Which of the 11 crystals that contain iridium reaches a mean nearest-neighbour distance of 2.449 Å, within 0.020 Å? We answer this by calculating candidates one at a time with PBE in SIESTA 5.4.2.

For each candidate we already know the mean atomic mass, as shown below.

```
candidate             mean atomic mass (u)
ZrTa2Co8Ir (Cm)                         93
Ni3IrSi8 (R-3m)                         49
IrRuSi2 (Pmn2_1)                        87
CuPtIr (P3m1)                          150
NiIr4Si10 (I4/m)                        74
Ni2CuIr3 (P3m1)                        126
AlNi2Cu2IrMo2 (Pmmm)                    82
Na4IrO4 (I4/m)                          39
Mn3IrP (P-4m2)                          78
NiIrSiGe (P2_1/m)                       88
TiIr3O8 (C2/m)                          63
```

Earlier results for crystals that contain iridium show that those with a higher mean atomic mass mostly have a larger mean nearest-neighbour distance. We use this to guide the choice of candidates.

For the first candidate, Na4IrO4, the result is 2.103 Å. This falls short of the target. A candidate with a higher mean atomic mass is needed, and ZrTa2Co8Ir, with a mean atomic mass of 93 u, gives 2.566 Å. A linear estimate from the two most recent results gives a mean atomic mass of about 79 u. The nearest remaining crystal is Mn3IrP, with 78 u, and it gives 2.345 Å. A straight line through the last two results puts the target at a mean atomic mass of about 85 u. Of the remaining candidates, IrRuSi2 (87 u) comes nearest, and it gives 2.449 Å. This is within the tolerance, so this crystal is the one sought.